At what biaxial strain in the (0001) plane does the volume per atom of Hf2Ta3V2C7 (R3m) reach 10.76 Å³, within 0.03 Å³? We answer this with MACE-MPA-0 calculations in MACE 0.3.16. Calculations can only be run at the following settings: -1.2, 0, +1.2 and +2.4 %.

A first calculation at 0 % yields 10.94 Å³. Stretching a crystal usually gives it more volume, as is well established. With the value too high, the search moves to -1.2 % and obtains 10.77 Å³. That meets the tolerance, and the search finishes after two runs.